This section describes a search for the pressure that brings the lattice parameter a of ZrTi6N7 (R-3m) to 2.975 Å, within a tolerance of 0.003 Å. All runs used PBE in VASP. Runs could be performed only at 0, 5, 10 and 20 GPa.

The search begins at 0 GPa, with a result of 3.042 Å. At this point the value is too high. It is known that pressure usually shortens the lattice parameters. Following this, we chose 5 GPa, which gives 3.024 Å. A straight line through the last two runs reaches the target at about 18.6 GPa. The nearest available setting is 20 GPa, which gives 2.976 Å. That result lies within the tolerance, so the search stops after three runs.